On the biaxial strain in the (010) plane required for a specified volume per atom in WSnO5 (Pmn2_1)

At which biaxial strain in the (010) plane does the volume per atom of WSnO5 (Pmn2_1) come to 13.8 Å³, within a tolerance of 0.1 Å³? Calculations with r2SCAN, carried out in VASP 6.6.1, are used to answer this. Runs were possible at -4.5, -3, -1.5 and 0 % only, and the discussion below is confined to these settings.

A first run is made at 0 %, yielding 14.1 Å³.

At -3 %, the calculation gives 13.4 Å³. This setting was selected because the preceding value was too high and because stretching a crystal usually gives it more volume.

A straight line through the last two results reaches the target at about -1.3 %. The nearest available setting is -1.5 %, which gives 13.7 Å³.

This is sufficiently close to the target value of 13.8 Å³, and the search ends here.